At which biaxial strain in the (001) plane does the volume per atom of WO2 (rutile) come to 11.12 Å³, within 0.02 Å³? This was determined from PET-MAD-S 1.6 calculations performed in UPET. Runs are available at -0.8, 0, +0.8 and +1.6 % and at no other settings.

The first run was performed at 0 % and gave 10.99 Å³.

The current result was too low, and given that stretching a crystal usually gives it more volume, the appropriate next setting was +0.8 %. This run returned 11.13 Å³. With this value inside the tolerance, the search was concluded.